Calculations with PBEsol, run in GPAW, are used to find the biaxial strain in the (0001) plane that brings the volume per atom of K4ZnP2 (R-3m) to 33.89 Å³, allowing 0.10 Å³ either way. The calculations can only be run at a fixed set of settings, however: 0, +1.5, +3 and +4.5 %.

Starting at +4.5 %, we obtain 35.52 Å³. Because stretching a crystal usually gives it more volume, a value that is too high points towards +1.5 %. Running that setting yields 33.83 Å³. Close enough to the target of 33.89 Å³, that result ends the search.